Which of 9 crystals that contain antimony has a minimum direct gap of 0.47 eV, within 0.02 eV? To answer this, the candidates are calculated one at a time with rev-vdW-DF2 in VASP 6.6.1.

Earlier calculations give the mean nearest-neighbour distance for every candidate. They are listed below.

| candidate | mean nearest-neighbour distance (Å) |
|---|---|
| GeSnSb2Te5 (R3m) | 2.994 |
| ScGeSb3Te7 (P3m1) | 2.978 |
| Sc2BiSbTe6 (Pm) | 2.941 |
| CuSn2SbF8 (P4mm) | 2.196 |
| CuSn2SbBr8 (P4mm) | 2.778 |
| CuSn2SbCl8 (P4mm) | 2.595 |
| YGe2SbSe5 (P3m1) | 2.792 |
| ScSbTeSe2 (P2/m) | 2.763 |
| Sb2TeO2 (R3m) | 2.496 |

Earlier results for crystals that contain antimony show that those with a larger mean nearest-neighbour distance mostly have a smaller minimum direct gap. This guides the choice. The first calculation is for CuSn2SbF8. Its minimum direct gap is 1.67 eV. The result is too high. The next candidate is ScGeSb3Te7, with a larger mean nearest-neighbour distance of 2.978 Å. It gives 0.45 eV. This crystal fits. Two runs were made in all.